Which of 14 crystals of space group Cm reaches a band gap of 1.1 eV within 0.2 eV? I address this with HSE06 calculations in VASP, one candidate after another. All structures were relaxed with PBEsol prior to the calculations reported here. Each candidate's mean atomic mass is known in advance, as listed in the following table.

```
candidate      mean atomic mass (u)
Ga2In4Sb2AsP3                 84.17
ZrHfTi2O8                     41.12
Ga5As2P3                      59.14
Y2HfGeO7                      49.18
CsSrCl3                       65.38
ScTaNbAlO8                    39.48
Cd3HgTeS3                     95.20
AlIn3As4                      83.89
Sc3AlIn2N6                    39.63
Mg2CdHgTe4                   109.00
Y2HfTiO7                      46.92
Cs4Sb3Br3                    113.66
MgVAsO6                       27.35
MgZnCd2Te4                   103.11
```

In earlier results for crystals of space group Cm, candidates with a higher mean atomic mass mostly showed a smaller band gap. I choose the next candidate accordingly.

ZrHfTi2O8 is calculated first and gives 4.3 eV. Too high. A crystal with a higher mean atomic mass comes next, namely Ga2In4Sb2AsP3 at 84.17 u, which gives 0.6 eV. Following a straight line through the last two results, the target should lie near a mean atomic mass of 78.35 u. The closest remaining candidate, AlIn3As4 at 83.89 u, gives 1.0 eV. I therefore take this crystal as the one I was looking for, since its result meets the target within the tolerance. In total I made three runs.